The 11 crystals that contain niobium are searched for a density of states near the Fermi level of 0.410 states/eV per atom, within 0.020 states/eV per atom, by calculating one candidate at a time with PBEsol in GPAW. Geometries come from a prior relaxation with PBE+D3(BJ). The table gives the mean atomic mass, already known, for every candidate.

| candidate | structure | mean atomic mass (u) |
|---|---|---|
| NbWSe4 | P-6m2 | 98.77 |
| NbS2 | R3m | 52.34 |
| NbPI | P3m1 | 83.59 |
| TiNbS4 | P3m1 | 44.84 |
| NbSeS | P-3m1 | 67.98 |
| NbWS4 | Cm | 67.50 |
| NbWS4 | P-6m2 | 67.50 |
| NbTeS | P6_3mc | 84.19 |
| NbMoSe4 | P-6m2 | 84.12 |
| NbWS4 | Pm | 67.50 |
| NbSe2 | R3m | 83.62 |

For crystals that contain niobium, earlier results link a higher mean atomic mass mostly to a higher density of states near the Fermi level. The search uses this to choose candidates.

1. First candidate: NbWSe4, giving 0.460 states/eV per atom.
2. This is too high, so a crystal with a lower mean atomic mass comes next: NbTeS, with 84.19 u. It gives 1.104 states/eV per atom.
3. The result for NbTeS moved away from the target, against the rule of thumb, so mean atomic mass is not all that counts. The search goes on. Since the value is too high, the search moves to a lower mean atomic mass: TiNbS4 (44.84 u), giving 0.408 states/eV per atom.

This crystal meets the target 0.410 states/eV per atom within the tolerance and ends the search after three runs.